## Searching crystals of three elements for a target maximum lasting d-shell moment

The question here is which of the 11 crystals of three elements comes to a maximum lasting d-shell moment of 0.39 μB, to within 0.04 μB. Calculations are done one candidate at a time, with PBEsol+DMFT in w2dynamics 1.1.5 on the bands of Quantum ESPRESSO 7.5. The calculations use structures previously relaxed with a different method, r2SCAN. DMFT describes the paramagnet at 600 K. Values of maximum instantaneous d-shell moment from earlier calculations are listed for every candidate below.

```
candidate         structure  max. instantaneous moment of a d shell (μB)
SrVO3      cubic perovskite                                         1.58
Ti3GaN2            P6_3/mmc                                         1.53
MgVN2              P6_3/mmc                                         1.68
MnNi4Ge3              Im-3m                                         3.61
Sr2Cu3O5               Cmmm                                         0.91
Al4CoNi              P4/mmm                                         1.31
CaCuO2               P4/mmm                                         0.79
Ti2TaW5              I4/mmm                                         1.59
GaRu3Ge2             P6/mmm                                         1.50
CoNi3Cu4                R3m                                         1.65
Al8Pt5Ru3             Pm-3m                                         1.37
```

For crystals of three elements, earlier results link a larger maximum instantaneous d-shell moment to a larger maximum lasting d-shell moment in most cases, so candidates were chosen with this in mind.

1. Al8Pt5Ru3 is calculated first and gives 0.15 μB.
2. As the result falls short of the target, the next candidate has a larger maximum instantaneous d-shell moment. Ti3GaN2 (1.53 μB) yields 0.12 μB.
3. Contrary to the rule of thumb, Ti3GaN2 ended up further from the target. Evidently maximum instantaneous d-shell moment is not all that counts. The search goes on. To bring the value up, a candidate with a larger maximum instantaneous d-shell moment is needed. MgVN2, whose maximum instantaneous d-shell moment is 1.68 μB, gives 0.44 μB.
4. The value is above the target, so CoNi3Cu4 is chosen for its smaller maximum instantaneous d-shell moment of 1.65 μB. Its result is 1.01 μB.
5. CoNi3Cu4 did not follow the expected tendency and moved away from the target, so maximum instantaneous d-shell moment is only a partial guide. Further candidates follow. As the result exceeds the target, the next candidate has a smaller maximum instantaneous d-shell moment. SrVO3 (1.58 μB) yields 0.40 μB.

The search ends with this crystal, whose result is within the tolerance.